### Mean nearest-neighbour distance of RuWO4 (Cmmm) as a function of biaxial strain in the (100) plane

Which biaxial strain in the (100) plane gives RuWO4 (Cmmm) a mean nearest-neighbour distance of 1.960 Å, to within 0.001 Å? Calculations with PBE in VASP are used to find out. Consider only -2.25, -1.5, -0.75 and 0 %, since runs at any other setting are not possible here.

A first calculation at 0 % gives 1.977 Å. The value so far is too high. Since stretching a crystal usually moves its atoms apart, the next setting is -0.75 %. It gives 1.971 Å. Drawing a straight line through the last two results puts the target near -2.13 %. The closest setting available is -2.25 %. It gives 1.950 Å. The line through the two most recent results meets the target at roughly -1.54 %. Rounded to an available setting, this is -1.5 %, giving 1.960 Å. The result is within the tolerance of the target value, so no further run is needed. The search took four runs.